# Finding the right band gap among crystals that contain gallium

Among 12 crystals that contain gallium, one was sought with a band gap of 0.23 eV, within 0.04 eV. The HSE06+D3(BJ) calculations, run in VASP, took one candidate at a time. The atomic positions and cells came from an earlier relaxation with PBE. The table gives the mean atomic mass of each candidate, known in advance.

```
candidate,structure,mean atomic mass (u)
Ga4Sb2AsP,Pm,78.54
GaIn5As2N4,Cm,70.81
GaInSb2,P3m1,107.02
GaInBi2,P3m1,150.63
GaIn2AsP2,P3m1,72.71
Al2GaSb3,P3m1,81.49
AlGa2SbAs2,P3m1,73.01
GaInAs2,R3m,83.60
GaBi,zinc blende,139.35
GaN,rock salt,41.87
GaInS3,P6_3/mmc,56.14
GaSb,I-4m2,95.74
```

This rule held for crystals that contain gallium in earlier results: those with a higher mean atomic mass mostly had a smaller band gap. It shaped the order of the search. The first candidate was GaInBi2, with a band gap of 0.00 eV. The value was too low, pointing to a lower mean atomic mass. The next candidate, GaInSb2 with 107.02 u, gave 0.00 eV. With the result too low, the next pick was GaSb, whose mean atomic mass was lower at 95.74 u. It gave 0.00 eV. The result fell short, so a crystal with a lower mean atomic mass came next. Al2GaSb3, at 81.49 u, gave 1.12 eV. A straight line through the last two results put the target at a mean atomic mass of about 92.81 u. Of the remaining candidates, GaInAs2 came nearest, with 83.60 u, and it gave 0.23 eV. This was the crystal in question, since its value lay within the tolerance of the target.